The aim is to identify one of 15 crystals of space group P2/m with a volume per atom of 13.961 Å³, accurate to 0.800 Å³, and r2SCAN calculations in VASP are carried out candidate by candidate.

The following table records the mean atomic mass, already known for every candidate.

```
candidate,mean atomic mass (u)
Hf2TiNbN4,69.2
Y2ScGaN4,43.6
Al7Ni5Pt2,62.3
Ca5ZnO6,30.1
GeSnSb4Te8,121.4
Cu2PdPtO4,61.6
ScGa2InN4,44.4
TiTa2W3,160.2
TiAl,37.4
BaSrPb4,175.6
AlIn3Cu4O8,47.1
Y2Sc2AlInAs6,71.6
Ta3NbC2,110.0
Y2ScBN4,36.2
In4Cu7Au,91.8
```

For crystals of space group P2/m, earlier results show that the mean atomic mass and the volume per atom mostly rise together, with a higher mean atomic mass usually coinciding with a larger volume per atom, and the search made use of this. Calculated first, TiAl has a volume per atom of 16.145 Å³. Because the last value is too high, Ca5ZnO6 is chosen next for its lower mean atomic mass of 30.1 u, yielding 13.173 Å³. Ca5ZnO6 meets the target with 13.173 Å³, after two runs.